The aim is the biaxial strain in the (0001) plane at which LaAlO3 (R-3c) has an electronic permittivity of 4.858 (tolerance 0.007). Runs were done with PBEsol in the unnamed code. The setting can only take the values -4.5, -3, -1.5 and 0 %.

I began at -1.5 % and got 4.806.

That is too low, and one run does not show which direction helps, so I ran 0 % as well: 4.781.

The last two runs, joined by a straight line, reach the target at roughly -4.6 %. At -4.5 %, the nearest possible setting, the result is 4.870.

Since -4.5 % and -1.5 % bracket the target, I ran -3 % in between. Result: 4.837.

No setting hits the target. -4.5 % and -3 % are neighbours and bracket 4.858, but neither result is within the tolerance. The closest is -4.5 %, at 4.870. Linear interpolation between the two puts the target at about -4.0 %.